The aim is to find which of 12 crystals of three elements has a band gap of 3.8 eV, to within 0.1 eV. The band gap is calculated for one candidate at a time with r2SCAN+D3(BJ)-ATM in the unnamed plane-wave code. Previously calculated values of the formation energy are as follows for each candidate.

| candidate | structure | formation energy (eV/atom) |
|---|---|---|
| Hg2SeS | P-4m2 | −0.25 |
| Sr2SnO4 | Cmce | −2.70 |
| Zn4Te3S | Pmm2 | −0.63 |
| Sn2Sb2O7 | Fd-3m | −1.49 |
| MgZnSe2 | Pmc2_1 | −1.13 |
| Hg3SeS2 | Cm | −0.25 |
| TiIrO4 | Cmmm | −2.08 |
| Zr3SnS8 | Imm2 | −1.30 |
| AlCuTe2 | Amm2 | −0.12 |
| Sn2As2O7 | Fd-3m | −1.19 |
| ReMoS4 | Pm | −0.75 |
| TaNO | P2_1/c | −2.21 |

For crystals of three elements, previous results suggest that the band gap is mostly smaller when the formation energy is higher, and the candidates are chosen with this in mind.

First, Zr3SnS8 is calculated: 0.2 eV. The value is below the target. The next candidate has a lower formation energy: Sr2SnO4, at −2.70 eV/atom, which gives 3.7 eV. With this result the crystal sought has been found, and the search ends.